We seek the biaxial strain in the (100) plane at which the minimum direct gap of BaCl2 (Pnma) comes to 6.282 eV, within 0.007 eV. Each run is a calculation with HSE06@PBE in GPAW 26.7.0. A separate relaxation with PBEsol supplied the crystal structures. Only the settings -0.75, 0, +0.75 and +1.5 % can be computed.

At +0.75 %, the calculation yields 6.372 eV. The first result is too high. A second run at -0.75 % is needed to see the trend, and it gives 6.282 eV. This meets the target of 6.282 eV within the tolerance. The search stops after two runs.